### Search over pressure for a target mean nearest-neighbour distance in Si3Ge (R3m)

At what pressure does the mean nearest-neighbour distance of Si3Ge (R3m) come to 2.380 Å, within 0.001 Å? To answer this, we carried out PBE calculations with CP2K 2026.2. Only the settings 0, 0.5, 1 and 1.5 GPa are accessible in these calculations.

At 0.5 GPa, the first calculation yields 2.375 Å. At this point the value is too low. It is known that pressure usually brings the atoms closer together. Following this, we chose 0 GPa, which gives 2.380 Å. The value at 0 GPa, 2.380 Å, is within the tolerance of the target, so the search stops here after two runs.